Which of 12 crystals of 5 elements has a formation energy of -2.38 eV/atom, to within 0.10 eV/atom? To answer this, the formation energy is calculated with MACE-MPA-0 in MACE for one candidate at a time.

Earlier calculations provide the mean nearest-neighbour distance for every candidate, as given in the following table.

\begin{tabular}{lr}
\hline
candidate & mean nearest-neighbour distance (Å) \\
\hline
Sc4AlGaIn2N8 (Fmm2) & 2.19 \\
BaSrNbPbO6 (Pmmm) & 2.23 \\
Sr4ZrHf2SnO12 (P2/m) & 2.18 \\
Al2Ga3InSb3N3 (P31m) & 2.19 \\
BaCaYAsO6 (F-43m) & 2.11 \\
Al2Ga2In4Sb3As5 (Amm2) & 2.59 \\
MgZnCd2Te2Se2 (P1) & 2.62 \\
Sr4Zr2HfTiO12 (P4/m) & 2.16 \\
Sn2Pb3Te3SeS (C2) & 3.07 \\
SrTiSnPbO6 (Pmmm) & 2.16 \\
Mg2Cd2SiGeO8 (Imm2) & 1.87 \\
GaAuGeTeSe3 (P1) & 2.49 \\
\hline
\end{tabular}

The choice is guided by a trend in earlier results for crystals of 5 elements: those with a larger mean nearest-neighbour distance mostly show a higher formation energy.

1. The search begins with Sr4Zr2HfTiO12, whose formation energy is calculated to be -3.39 eV/atom.
2. The result lies below the target. A candidate with a larger mean nearest-neighbour distance is therefore selected, namely GaAuGeTeSe3, at 2.49 Å, and its calculation yields -0.29 eV/atom.
3. A straight line through the preceding two results meets the target at a mean nearest-neighbour distance of approximately 2.27 Å. The candidate closest to this is BaSrNbPbO6, with 2.23 Å, and it yields -2.44 eV/atom.

With this value, the crystal meets the target of -2.38 eV/atom and the search is complete after three runs.